The aim was to find the biaxial strain in the (0001) plane at which the volume per atom of ZnHg4Se5 (R3m) reached 27.95 Å³ within 0.03 Å³. This was determined from PBEsol calculations in VASP 6.6.1. The grid of settings comprised -1, -0.5, 0, +0.5 and +1 % only.

The search began at 0 %, where the value was 27.65 Å³.

The value obtained so far was too low. Since stretching a crystal usually gives it more volume, the next run used +0.5 %, which gave 27.80 Å³.

A linear estimate from the last two runs placed the target near +1.00 %, so the next run was made at +1 %, the closest available setting. It gave 27.96 Å³.

With this result inside the tolerance, the search ended.